The strain along [010] under uniaxial stress needed for a given volume per atom of MgZnHgTe3 (Imm2)

This section finds the strain along [010] under uniaxial stress at which the volume per atom of MgZnHgTe3 (Imm2) comes to 32.016 Å³, within 0.020 Å³, using calculations with PET-OMAD-S in UPET. Calculations are available only at -2, -1, 0, +1 and +2 %.

At 0 %, the first calculation gives 31.900 Å³. So far the value is too low. It is known that stretching a crystal usually gives it more volume, and this points to +1 % as the next setting. The calculation there gives 32.008 Å³. The result is within the tolerance, and with that the search is complete after two runs.